## Pressure as a control on the minimum direct gap of ZrTiGe2O6 (I4mm)

For ZrTiGe2O6 (I4mm), we search for the pressure that yields a minimum direct gap of 2.184 eV within 0.020 eV, running PBEsol calculations in the unnamed code. We restrict the runs to 0, 5, 10 and 15 GPa, and no intermediate settings are computed.

The first run, at 0 GPa, gives 2.588 eV. With the first run at the edge of the range and its value too high, every remaining candidate lies on one side. The search turns to 10 GPa and obtains 2.184 eV. This meets the target of 2.184 eV within the tolerance, so no further runs are needed.